This section identifies which of 14 crystals that contain zirconium reaches a density of states near the Fermi level of 0.36 states/eV per atom to within 0.02 states/eV per atom. Each candidate is calculated in turn with PBE in SIESTA. For each candidate, the volume per atom from earlier calculations is given below.

| candidate | structure | volume per atom (Å³) |
|---|---|---|
| ZrHf2Nb2N5 | R-3m | 11.505 |
| ZrNiRuSi2 | I-4m2 | 14.781 |
| Zr2TiNiSi4 | Pm | 15.694 |
| SrZrSi2Ge2 | Imm2 | 21.739 |
| ZrTiSi2 | Pmmn | 16.795 |
| Zr3N2 | R-3c | 14.600 |
| Zr3Zn | Pmm2 | 21.095 |
| Zr2HfVN4 | P4mm | 11.517 |
| ZrNiMoSi2 | I-4m2 | 15.509 |
| Zr2CN | R-3m | 12.664 |
| Zr3SiO4 | Imm2 | 13.036 |
| Zr2HfNbN4 | Cmmm | 11.775 |
| Zr3HfC2N2 | Cm | 12.556 |
| ZrHfCr2W2 | Imm2 | 16.842 |

Earlier results for crystals that contain zirconium link a larger volume per atom to a higher density of states near the Fermi level in most cases, and the candidates are chosen accordingly.

The calculation begins with Zr2HfVN4 and yields 0.48 states/eV per atom. Being above the target, the result calls for a smaller volume per atom. The next candidate, ZrHf2Nb2N5 at 11.505 Å³, gives 0.37 states/eV per atom. This crystal is therefore the one sought, found after two runs.